For TiN (rock salt), we searched for the biaxial strain in the (110) plane yielding a product of resistivity and mean free path of 5.930 ×10⁻¹⁶ Ω m² within 0.005 ×10⁻¹⁶ Ω m², with each run calculated at the PBEsol level in the unnamed code. Runs can be carried out only at -0.5, 0, +0.5 and +1 %, with no intermediate settings.

The first run, at +1 %, gives 6.023 ×10⁻¹⁶ Ω m². With the first run placed at one end of the range of settings and its result too high, all remaining candidates lie on a single side. Among them, 0 % comes next, and it gives 5.992 ×10⁻¹⁶ Ω m². The value approaches the target but does not yet reach it. Going further, to -0.5 %, gives 5.932 ×10⁻¹⁶ Ω m². This agrees with the target of 5.930 ×10⁻¹⁶ Ω m² within the tolerance, and the search therefore ends here.